We search for the strain along [001] under uniaxial stress that gives Al2Ga3AsP4 (Cm) a volume per atom of 20.860 Å³ within 0.020 Å³. The volume per atom is calculated with PBEsol in VASP 6.6.1. Only the settings 0, +1, +2 and +3 % are available for calculation.

Starting at 0 %, the result is 20.730 Å³. The last result was too low. The relevant physical fact is that stretching a crystal usually gives it more volume. Accordingly, +2 % was chosen next. This run gave 20.984 Å³. A straight line through the last two runs reaches the target at about +1.0 %. The nearest available setting is +1 %, which gives 20.855 Å³. This is within the tolerance. The search is complete.

The table below lists all runs described above in the order in which they were made.

| strain (%) | volume per atom (Å³) |
|---|---|
| 0 | 20.730 |
| 2 | 20.984 |
| 1 | 20.855 |